Searching films that contain gallium for a chosen surface energy

Among 9 films that contain gallium, one with a surface energy of 0.31 J/m², within 0.06 J/m², is wanted. The calculations are done with SevenNet-l3i5 in SevenNet 0.13.0, candidate by candidate.

The table below collects the mean nearest-neighbour distance of the candidates, taken from earlier calculations.

| candidate | crystal structure | film | mean nearest-neighbour distance (Å) |
|---|---|---|---|
| AlGa2InP4(010) | Cm | 5.9 Å | 2.3746 |
| AlGa2In3P6(100) | C2 | 18.0 Å | 2.4283 |
| AlGa4AsP4(11-20) | R3m | 7.8 Å | 2.3566 |
| Ti2GaSi(010) | Pmc2_1 | 10.2 Å | 2.5563 |
| AlGaCu2O4(11-20) | P-3m1 | 7.3 Å | 1.8607 |
| Ga5BiSb4(11-20) | R3m | 4.4 Å | 2.6602 |
| Al2GaInN4(100) | I-4 | 4.6 Å | 1.8193 |
| AlGaBi2(11-20) | P3m1 | 4.5 Å | 2.6926 |
| AlGa2In2As5(11-20) | R3m | 8.4 Å | 2.5051 |

We can narrow the search with a trend seen in earlier results for films that contain gallium: those with a larger mean nearest-neighbour distance mostly have a lower surface energy.

1. A first calculation for AlGa4AsP4(11-20) gives 0.70 J/m².
2. That is too high. Moving to a larger mean nearest-neighbour distance, we take Ti2GaSi(010), whose mean nearest-neighbour distance is 2.5563 Å. Its result is 1.90 J/m².
3. The result for Ti2GaSi(010) went the wrong way, despite the rule of thumb. The mean nearest-neighbour distance alone does not settle the question, so we keep searching. Since the result is above the target, we look for a larger mean nearest-neighbour distance. AlGaBi2(11-20), at 2.6926 Å, gives 0.31 J/m².

With a result this close to 0.31 J/m², this crystal is the answer, found after three runs.